# Finding the biaxial strain in the (001) plane that gives KMgH3 (cubic perovskite) a target mean nearest-neighbour distance

At which biaxial strain in the (001) plane does the mean nearest-neighbour distance of KMgH3 (cubic perovskite) reach 2.181 Å, within 0.001 Å? Calculations with SevenNet-l3i5 in SevenNet 0.13.0 answer this. Calculations are available only at the following settings: -0.75, 0, +0.75 and +1.5 %.

A first calculation at 0 % yields 2.179 Å. The value so far is too low. Since stretching a crystal usually moves its atoms apart, the next run moves to +1.5 %, which gives 2.184 Å.

From the last two runs, a linear estimate gives about +0.60 %. The closest available setting, +0.75 %, yields 2.181 Å. The result is close enough to the target of 2.181 Å, and the search stops here.